The strain along [010] under uniaxial stress at which the volume per atom of Ta3NbC4 (C2/m) reaches 11.22 Å³, within 0.01 Å³, is determined from calculations with r2SCAN in VASP. Only the settings -0.8, 0, +0.8 and +1.6 % could be sampled in the runs.

A first run at 0 % gives 11.18 Å³.
Because stretching a crystal usually gives it more volume, and the current value is too low, the search was moved to +0.8 %. There, 11.22 Å³ was obtained.
The result therefore agrees with the target of 11.22 Å³ within the tolerance, so no further runs were made. In total, two runs were required.